For Ti3VW2N6 (Amm2), I searched for the pressure that brings the lattice parameter b to 2.8864 Å ± 0.0009 Å. All runs used PET-OMat-S in UPET. The available settings are limited to 0, 2, 4 and 6 GPa, and I have no runs at any other value.

Starting point: 6 GPa, result 2.8674 Å. The value so far is too low. Since pressure usually shortens the lattice parameters, I moved to 4 GPa, which gave 2.8734 Å. From a straight line through the last two runs I expected the target near −0.3 GPa. The run at 0 GPa, the nearest setting, gave 2.8861 Å. The result lies within the tolerance of the target, so no further runs are needed.